### Picking one of the crystals of space group P4mm by its elastic constant C11

Which of 10 crystals of space group P4mm has an elastic constant C11 of 230.4 GPa, within 4.0 GPa? We calculate the elastic constant C11 with MACE-MPA-0 in MACE 0.3.16, one candidate at a time. The table below lists the volume per atom for every candidate, taken from earlier calculations.

```
candidate    volume per atom (Å³)
FeCoNi2                      11.2
Fe2Co2Au3Pt                  14.8
TiAlNiRh                     13.5
Fe7Co3NiPd3                  12.7
CoNiCu2                      11.5
Ni2PdSi3                     12.4
TiCuAgW                      15.6
TiIrRuW                      15.0
LiTi2Ag                      17.2
Co3Ni3Cu2                    11.2
```

Among crystals of space group P4mm, a larger volume per atom mostly goes with a lower elastic constant C11, according to earlier results. That helps us pick the next candidate. The first candidate is Fe2Co2Au3Pt. Its elastic constant C11 comes out as 201.6 GPa. That is too low. So next we pick a crystal with a smaller volume per atom: TiAlNiRh, at 13.5 Å³. It gives 210.8 GPa. We are below the target. So we look for a smaller volume per atom. Fe7Co3NiPd3, at 12.7 Å³, gives 244.7 GPa. So far the results point to a window. The wanted crystal should have its volume per atom between 12.7 Å³ and 13.5 Å³. That follows from the data and from the rule we searched by. But no untried candidate sits in that window, so the search closes empty. Closest so far: Fe7Co3NiPd3, with 244.7 GPa.